At what strain along [100] under uniaxial stress does the volume per atom of MoSi2 (I4/mmm) reach 13.350 Å³, within 0.010 Å³? Calculations with PBEsol in the unnamed plane-wave code answer this. Each run must use one of the listed settings. These are 0, +0.75, +1.5 and +2.25 %.

We start at +2.25 %. The result is 13.446 Å³. We know that stretching a crystal usually gives it more volume. The current value is too high. This points to +0.75 % as the next setting. The result is 13.326 Å³. The target lies between the results at +0.75 % and +2.25 %. So +1.5 %, between the two, comes next. It gives 13.386 Å³. Between +0.75 % and +1.5 % lies the target, 13.350 Å³. These two settings are neighbours. Yet neither result is within the tolerance. The nearer one is +0.75 %, giving 13.326 Å³. Drawing a straight line between them, the target is reached at about +1.05 %.

Here are the runs, in the order in which they were carried out.

| strain (%) | volume per atom (Å³) |
|---|---|
| 2.25 | 13.446 |
| 0.75 | 13.326 |
| 1.5 | 13.386 |